### VSe2 (CdI2 type): finding the biaxial strain in the (0001) plane that gives a chosen maximum atomic spin moment

Using PBE+D3(BJ) in GPAW, I searched for the biaxial strain in the (0001) plane that brings the maximum atomic spin moment of VSe2 (CdI2 type) to 0.53 μB, within 0.02 μB. The available settings are 0, +0.75, +1.5 and +2.25 %. No runs are possible between or beyond these values.

The first run, at 0 %, gave 0.39 μB.

Starting from the extreme setting gave a result below the target, so there was only one direction left to go. I moved to +1.5 %, and the result was 0.58 μB.

The target is enclosed by the results at 0 % and +1.5 %, so the next run was at +0.75 %. That gave 0.50 μB.

No setting met the tolerance. The target of 0.53 μB lies between the results for +0.75 % and +1.5 %, which are neighbouring settings, but neither result is close enough. The closer of the two is +0.75 %, at 0.50 μB. A straight line between the two results reaches the target at about +1.03 %.